Tuning the density of TaNbCN (P-6) through the biaxial strain in the (11-20) plane

At which biaxial strain in the (11-20) plane does the density of TaNbCN (P-6) come to 10.440 g/cm³, within 0.010 g/cm³? This question is answered here with PBE calculations in CP2K. Only the settings -0.75, 0, +0.75 and +1.5 % were available for the runs.

A first run was made at -0.75 % and gave 10.543 g/cm³.
Physics gives a clear hint here: stretching a crystal usually lowers its density. With the value too high, the next setting to try was +0.75 %, and it produced 10.353 g/cm³.
A straight line through the last two runs reaches the target at about +0.06 %, so the next run was made at the nearest available setting, 0 %, which gives 10.447 g/cm³.
This value is sufficiently close to the target, and so no further runs were needed.

All the runs discussed so far are summarised below in the sequence in which they were performed.

\begin{tabular}{lr}
\hline
strain (\%) & density (g/cm³) \\
\hline
-0.75 & 10.543 \\
0.75 & 10.353 \\
0 & 10.447 \\
\hline
\end{tabular}